# Picking a crystal by maximum zone-centre phonon frequency without LO shift from among crystals of four elements

Among 11 crystals of four elements, we are looking for one with a maximum zone-centre phonon frequency without LO shift of 798.33 cm⁻¹, within 20.00 cm⁻¹. We compute the maximum zone-centre phonon frequency without LO shift for one crystal after another, using MACE-MPA-0 in MACE. Here is the volume per atom for each candidate, known from earlier calculations:

| candidate | structure | volume per atom (Å³) |
|---|---|---|
| Hf3SiGe2O12 | P2 | 19.284 |
| Zn2Hg2SeS3 | P3m1 | 24.447 |
| Co5Pd3SiGe3 | P3m1 | 13.129 |
| LaAl2FeO6 | P4/mmm | 10.556 |
| BaMgSn2O6 | P4/mmm | 13.748 |
| HfHgCO | P3m1 | 16.728 |
| Zr2CoAuSn2 | R3m | 21.112 |
| LuTiSO6 | P312 | 10.789 |
| Li2TaPO6 | R3 | 9.194 |
| Ti4Ni3PtSi4 | Pm | 13.728 |
| Sc6AlGaN8 | Pmm2 | 10.905 |

Earlier results for crystals of four elements show that those with a larger volume per atom mostly have a lower maximum zone-centre phonon frequency without LO shift, and we use this to guide the choice. Our first choice is Co5Pd3SiGe3, and we get 302.25 cm⁻¹. This is below the target. The next crystal is Li2TaPO6, whose volume per atom of 9.194 Å³ is smaller. It gives 862.90 cm⁻¹. A straight line through the last two results puts the target at a volume per atom of about 9.647 Å³. Of the crystals left, LaAl2FeO6 comes closest with 10.556 Å³, and it gives 790.57 cm⁻¹. So this crystal is the one we wanted, and we are done.